# Selection of a crystal of prescribed electron affinity from films with (11-20) faces that contain nitrogen

The target is an electron affinity of 2.291 eV ± 0.080 eV. Among 11 films with (11-20) faces that contain nitrogen, candidates are calculated one by one using r2SCAN (unnamed code).

For each candidate, the band gap is available from earlier calculations and is given in the table below.

| candidate | crystal structure | film | band gap (eV) |
|---|---|---|---|
| In2PN(11-20) | P3m1 | 5.8 Å | 0.79 |
| In3P2N(11-20) | P3m1 | 7.9 Å | 0.95 |
| ScAl6In2N9(11-20) | – | 10 Å, Sc at the surface | 1.94 |
| Y3In2N5(11-20) | R-3m | 3.4 Å | 0.85 |
| AlGaPN(11-20) | R3m | 10.3 Å | 0.43 |
| InBPN(11-20) | P3m1 | 8.4 Å | 0.73 |
| InN(11-20) | wurtzite | 9.0 Å | 0.56 |
| YScInN3(11-20) | P3m1 | 10.1 Å | 1.30 |
| BN(11-20) | wurtzite | 10.2 Å | 4.60 |
| Zn7Al7P5S7N2(11-20) | – | 13 Å, N at the surface | 2.22 |
| Al3GaP2N2(11-20) | P3m1 | 8.7 Å | 1.37 |

Previous results for films with (11-20) faces that contain nitrogen establish a tendency for the electron affinity to be smaller where the band gap is larger. The search makes use of this.

Starting with YScInN3(11-20), the electron affinity is 2.458 eV. The next candidate, Al3GaP2N2(11-20), has a larger band gap of 1.37 eV, chosen because the last result was too high. Its result is 3.913 eV. The result for Al3GaP2N2(11-20) moved away from the target, contrary to the rule of thumb, indicating that band gap is not the only factor. Since the result is too high, the next candidate has a larger band gap. BN(11-20), with 4.60 eV, gives 2.343 eV. This crystal is therefore identified as the one sought, and no further candidates are examined.